Biaxial strain in the (001) plane as a means of fixing the band gap of YMn2O4 (C2/c)

Target: a band gap of 0.48 eV ± 0.02 eV for YMn2O4 (C2/c). Parameter varied: biaxial strain in the (001) plane. Method: PBE, VASP 6.6.1. Only the settings -1, 0, +1 and +2 % are available for the calculations.

At 0 % the first result is 0.69 eV. With the result above the target and only one point available, a probe at -1 % follows and yields 0.79 eV.

On a linear estimate the target lies at about +2.1 %. Of the settings available, +2 % is nearest. It gives 0.49 eV. That lies within the tolerance, and no further runs are needed.

For reference, the complete set of runs is given below in the order of execution.

```
strain (%)  band gap (eV)
0                    0.69
-1                   0.79
2                    0.49
```